### The mean nearest-neighbour distance across crystals that contain silicon and the choice of a candidate

In this protocol the mean nearest-neighbour distance of 12 crystals that contain silicon is calculated one crystal after the other with GFN1-xTB in tblite 0.8.0 until one of them reaches 2.7273 Å within 0.0300 Å. To guide the search, we use the mean atomic mass, which is known for each candidate and is shown below.

```
candidate          mean atomic mass (u)
Si4Ge2SnC3 (Imm2)                    41
SiGe3 (Cc)                           61
SiC (Pm)                             20
SiSn5 (P-3m1)                       104
SiGe4SnC6 (Cm)                       42
Si5Sn (Amm2)                         43
SiGe9 (Imm2)                         68
Si5Ge3SnC3 (Cm)                      43
Si7Sn9 (P3m1)                        79
Si5Ge3 (R3m)                         45
Si2Ge3Sn3 (P3m1)                     79
Si8GeSnC10 (R3m)                     27
```

For crystals that contain silicon, earlier results indicate that a higher mean atomic mass mostly comes with a larger mean nearest-neighbour distance, so the next candidate is picked accordingly.

For SiC, with which the search opens, the result is 1.8380 Å. Because the last result is too low, we move to SiSn5, whose mean atomic mass of 104 u is higher. The calculation yields 2.7072 Å. This crystal thus meets the target within the tolerance, which concludes the search after two runs.